Among 14 crystals of space group P3m1, the one with an effective electron mass of 0.252 mₑ, within 0.030 mₑ, is sought. The effective electron mass is calculated for one candidate at a time with r2SCAN in VASP 6.6.1.

The following table lists the band gap of the candidates as determined in earlier calculations.

```
candidate    band gap (eV)
MgHgTe2                0.6
La2YSc3O9              3.5
HgPb3S4                1.0
Mg4SiSnO8              3.7
Sc5BN6                 1.7
Sc2AlInN4              2.1
Mg3Zn3Te5Se            1.4
MgSnTeSe               0.5
Ti2Si3C5               1.5
Hf2Si3C5               1.5
ZnS                    2.7
ZnCd7Se8               1.1
Sc4AlBN6               2.2
Mg3Zn3Te5S             1.9
```

For crystals of space group P3m1, a larger band gap has been found in earlier results to go mostly with a larger effective electron mass, and the selection was guided accordingly.

1. The search is started with HgPb3S4, which gives 0.204 mₑ.
2. As the value falls short of the target, a candidate with a larger band gap is chosen, namely ZnCd7Se8 (1.1 eV), which yields 0.100 mₑ.
3. Contrary to the expected trend, the value for ZnCd7Se8 lies further from the target. This shows that the band gap is not the only relevant factor, and further candidates are calculated. With the result below the target, Mg3Zn3Te5Se is selected next for its larger band gap of 1.4 eV. This yields 0.244 mₑ.

As this value lies within the tolerance of the target, the search among the crystals was concluded with this candidate.